## The biaxial strain in the (0001) plane at which K4NaCl5 (R-3m) reaches a set volume per atom

This section looks for the biaxial strain in the (0001) plane that gives K4NaCl5 (R-3m) a volume per atom of 31.080 Å³, within 0.060 Å³. All runs use MACE-MPA-0 in MACE 0.3.16. Calculations are available only at -1.2, 0, +1.2 and +2.4 %.

Run 1 is at 0 % and gives 30.687 Å³. A result that is too low calls for a change of setting. The change is chosen because stretching a crystal usually gives it more volume. +1.2 % is taken next. It yields 31.093 Å³. The target of 31.080 Å³ is reached within the tolerance. The search ends after two runs.